Effect of biaxial strain in the (0001) plane on the volume per atom of MgHgS2 (R3m)

At what biaxial strain in the (0001) plane does the volume per atom of MgHgS2 (R3m) come to 23.5 Å³, within 0.1 Å³? Calculations with r2SCAN in VASP 6.6.1 answer this. Values exist only at -3, -1.5, 0, +1.5 and +3 %, with no intermediate settings.

At 0 % the result is 24.3 Å³. The result is too high, and because stretching a crystal usually gives it more volume, the correction points toward -1.5 %. The run there gives 23.9 Å³. A linear estimate places the target at about -3.0 %. The run at the nearest setting, -3 %, yields 23.5 Å³. As this lies within the tolerance, no further runs are needed. The search took three runs.

The table below gives every run in sequence.

\begin{tabular}{lr}
\hline
strain (\%) & volume per atom (Å³) \\
\hline
0 & 24.3 \\
-1.5 & 23.9 \\
-3 & 23.5 \\
\hline
\end{tabular}